### Picking a crystal by maximum zone-centre phonon frequency without LO shift among crystals of space group Cm that contain antimony

In this exercise, the maximum zone-centre phonon frequency without LO shift of 11 crystals of space group Cm that contain antimony is calculated one at a time with PBEsol in VASP until one comes within 5.00 cm⁻¹ of 311.75 cm⁻¹. The table below lists the bulk modulus of every candidate, taken from earlier calculations.

```
candidate   bulk modulus (GPa)
AlIn2SbAs2               54.60
Al2GaInSb4               50.47
Al2InSbP2                67.72
B3SbAsP                 135.42
Ga3SbAsP                 66.79
In3SbAsP                 53.61
Al3SbAsP                 69.18
Al2GaSb2As               58.50
Al2InSb2As               54.49
GaSb3P4                  39.28
Al2GaSb2P                62.09
```

The choice is guided by earlier results for crystals of space group Cm that contain antimony, where a higher maximum zone-centre phonon frequency without LO shift is mostly found together with a higher bulk modulus.

Starting with Al2InSbP2, the result is 431.84 cm⁻¹. Since the result is too high, we pick a crystal with a lower bulk modulus, namely Al2GaInSb4 (50.47 GPa), and get 311.86 cm⁻¹. That is within the tolerance, so this crystal is the answer, found after two runs.